Step by step: screening crystals of space group P-3m1 for their net spin moment per atom

Which of 11 crystals of space group P-3m1 has a net spin moment per atom of 1.947 μB, within 0.080 μB? We calculate the net spin moment per atom with r2SCAN in VASP 6.6.1, one candidate at a time. The geometry of each crystal comes from an earlier relaxation with PBEsol, a separate method. From earlier calculations, we already know the density of states near the Fermi level of each candidate. They are listed here.

| candidate | DOS within 0.2 eV of the Fermi level (states/eV per atom) |
|---|---|
| Ba2TiMnSe6 | 0.3 |
| Ti4Cr2CN | 0.5 |
| Ba2TiMoS6 | 0.4 |
| Ti2CrN3 | 0.4 |
| MnCoPd | 0.8 |
| Fe3Co2Pt | 0.8 |
| Fe3Co2Ni | 1.1 |
| Hf2VO6 | 0.3 |
| TiCo | 1.1 |
| Co2Cu | 0.5 |
| Fe3Co2Pd | 1.0 |

Earlier results tell us something helpful about crystals of space group P-3m1: those with a higher density of states near the Fermi level mostly have a larger net spin moment per atom. We let this guide the search. Our first calculation is for Ti2CrN3, with a result of 0.369 μB. We are below the target, so we go to Fe3Co2Pd, whose density of states near the Fermi level of 1.0 states/eV per atom is higher. This gives 2.185 μB. We are above the target, so we go to MnCoPd, whose density of states near the Fermi level of 0.8 states/eV per atom is lower. This gives 1.896 μB. This lies within the tolerance, so the search ends with this crystal.